Which of 11 crystals that contain lithium has a maximum zone-centre phonon frequency without LO shift of 918.0 cm⁻¹, within 20.0 cm⁻¹? To find out, the maximum zone-centre phonon frequency without LO shift is calculated with PBE in VASP for one candidate at a time.

The table below lists the mean atomic mass of each candidate, which is already known.

```
candidate,structure,mean atomic mass (u)
Li2LuInO4,I-4m2,46.0
KLiTe,P4/nmm,57.9
LiZn,Fd-3m,36.2
SrLi2Ta2O7,I4/mmm,47.9
LiNbMoO6,R3,32.4
Li4AsH,I4_1/a,17.3
NaLi6BiO6,R-3m,26.4
LiHF2,R-3m,11.5
Li4AgCl5,R-3m,31.3
LiZr2BiO6,P4/mmm,49.4
Cs2LiLuCl6,Fm-3m,66.0
```

Within crystals that contain lithium, earlier results show the maximum zone-centre phonon frequency without LO shift mostly falling as the mean atomic mass rises, so that a higher mean atomic mass points to a lower maximum zone-centre phonon frequency without LO shift. This guides the selection. Calculated first, Cs2LiLuCl6 has a maximum zone-centre phonon frequency without LO shift of 271.1 cm⁻¹. Being too low, the value points to a lower mean atomic mass. Accordingly, LiZn (36.2 u) is calculated next, giving 390.6 cm⁻¹. Since the value falls short of the target, the search moves to LiHF2, whose mean atomic mass of 11.5 u is lower. Its result is 1632.9 cm⁻¹. Fitting a straight line to the last two results gives about 25.7 u as the mean atomic mass for the target. With 26.4 u, NaLi6BiO6 is the nearest candidate left, and it comes out at 571.9 cm⁻¹. Drawing a straight line through the last two points, one expects the target at a mean atomic mass of roughly 21.5 u. The nearest remaining crystal is Li4AsH, with 17.3 u, which yields 928.8 cm⁻¹. Here the target of 918.0 cm⁻¹ is met, and the crystal in question has been found after five runs.